This section looks for a crystal among 13 crystals of space group P3m1 whose elastic constant C12 is 204.16 GPa, within 7.00 GPa. Candidates are calculated one after another with PET-OMat-S in UPET. Listed below is the mean nearest-neighbour distance of the candidates, as found in earlier calculations.

```
candidate	mean nearest-neighbour distance (Å)
Si5PbC6	1.91
InAgSn	2.98
ZnCd3Te2Se2	2.69
Al4Ni3Cu2Pt	2.41
Zr2TiMoN4	2.23
Mg2SbCl	2.63
Al4In2As3P3	2.47
La2AsN	2.55
MnCdTe2	2.77
CoNi2PtSi2	2.38
Ta2Mo4CN5	2.18
NiPtRh2	2.62
InAgAu3	2.79
```

Guided by earlier results for crystals of space group P3m1, the search assumes that a larger mean nearest-neighbour distance mostly means a lower elastic constant C12. The first candidate is NiPtRh2, and its elastic constant C12 comes out as 160.65 GPa. The result falls short of the target. Moving to a smaller mean nearest-neighbour distance, the next candidate is Al4Ni3Cu2Pt (2.41 Å), which gives 123.41 GPa. Contrary to the rule of thumb, Al4Ni3Cu2Pt took the value further from the target. Clearly mean nearest-neighbour distance does not decide everything, and the search continues. With the result too low, Ta2Mo4CN5 follows, having a smaller mean nearest-neighbour distance of 2.18 Å. It gives 202.86 GPa. This is the crystal that was looked for, so the search ends here.